Among 12 crystals of space group C2, one with a minimum direct gap of 1.137 eV, within 0.200 eV, is wanted. The calculations are done with PBE in VASP 6.6.1, candidate by candidate. Note the two steps: the structures were relaxed with PBEsol, and the properties were calculated afterwards with a different method. We already have the mean atomic mass for all candidates, as listed below.

\begin{tabular}{lr}
\hline
candidate & mean atomic mass (u) \\
\hline
ZrSi2GeO8 & 29.00 \\
Al6SbAs2P3 & 43.87 \\
SiSn3O8 & 42.68 \\
SiGe3O8 & 31.16 \\
ZrSi2O6 & 27.04 \\
Cs2Ag2SiGeO6 & 56.52 \\
Cu5Au3O4 & 81.05 \\
NaLiIn4Ag2S8 & 60.09 \\
Si2GeO6 & 24.98 \\
Cu3PSe2S2 & 55.46 \\
Si5Sn7 & 80.95 \\
K2Ag2SiGeO6 & 40.89 \\
\hline
\end{tabular}

The choice of candidate is guided by earlier results for crystals of space group C2, in which a higher mean atomic mass mostly came with a smaller minimum direct gap.

1. The first candidate is K2Ag2SiGeO6, with a minimum direct gap of 1.429 eV.
2. The value lies above the target. We therefore choose a crystal with a higher mean atomic mass, namely SiSn3O8 (42.68 u), which gives 2.096 eV.
3. Here the rule of thumb fails: the result for SiSn3O8 lies further from the target. Other things besides the mean atomic mass matter, and we go on. Since the result is above the target, we look for a higher mean atomic mass. Cu3PSe2S2, at 55.46 u, gives 0.489 eV.
4. Too low. The next choice is Al6SbAs2P3, with a lower mean atomic mass of 43.87 u, and it yields 1.173 eV.

This crystal is the one we were looking for, so the search ends after four runs.